At which biaxial strain in the (100) plane does the minimum direct gap of SiO2 (Ima2) reach 6.63 eV, within 0.01 eV? Calculations with r2SCAN in the unnamed plane-wave code answer this. Runs are possible only at 0, +0.75, +1.5 and +2.25 %.

The search begins with a run at +0.75 %, which gives 6.67 eV. The value is too high. With one point the direction is unclear. At 0 %, the second run gives 6.70 eV. Drawing a straight line through the last two results gives about +1.75 %. The nearest setting we can use is +1.5 %. There the value is 6.63 eV. This is close enough to the target of 6.63 eV. The search is complete.